Which thickness of a film with (101) faces gives WSi2 (I4/mmm) the density of states near the Fermi level we want

At what thickness of a film with (101) faces does the density of states near the Fermi level of WSi2 (I4/mmm) come to 0.367 states/eV per atom, to within 0.010 states/eV per atom? I looked for it with LDA, run in SIESTA. Before these calculations, the structures were relaxed with PBEsol. The runs are limited to 5.9, 8.9, 11.9 and 14.8 Å.

I started at 5.9 Å. That gives 0.630 states/eV per atom.

Since the first run already used a setting at the end of the range, there was nowhere to go but back. Its value had been too high. I moved to 11.9 Å. That run gives 0.425 states/eV per atom.

The direction was right, the distance too short. The next run, at 14.8 Å, gives 0.367 states/eV per atom.

That is close enough to the target of 0.367 states/eV per atom, and I stopped there.